Among 13 crystals that contain niobium, one with a density of states near the Fermi level of 0.84 states/eV per atom is sought, within 0.03 states/eV per atom. The density of states near the Fermi level comes from PBE runs in GPAW, one candidate after the other. Earlier calculations give the volume per atom of each candidate:

\begin{tabular}{lrr}
\hline
candidate & structure & volume per atom (Å³) \\
\hline
TiNbMo & I4mm & 16.8 \\
Nb2CrN3 & Immm & 10.2 \\
NbSiSnC & P3m1 & 17.8 \\
Ta3Nb2C5 & C2/m & 11.2 \\
TaNbC2 & R3m & 14.1 \\
NbP2 & P6/mmm & 14.8 \\
HfTaNbC3 & I4mm & 11.6 \\
NbW7 & Im-3m & 16.3 \\
NbRh3 & Cu3Au type & 14.8 \\
TiTa2NbRu4 & Cmmm & 15.6 \\
TiNbAl2 & Pmmm & 16.5 \\
NbMn & Cmmm & 14.6 \\
Sr2TiNbO6 & I4/m & 12.8 \\
\hline
\end{tabular}

In earlier results for crystals that contain niobium, volume per atom and density of states near the Fermi level mostly rise together. A candidate with a larger volume per atom is therefore expected to have a higher density of states near the Fermi level. First: TiNbAl2. Result: 0.67 states/eV per atom. Below the target. NbSiSnC has a larger volume per atom, 17.8 Å³, and gives 0.84 states/eV per atom. A match. Search finished after two runs.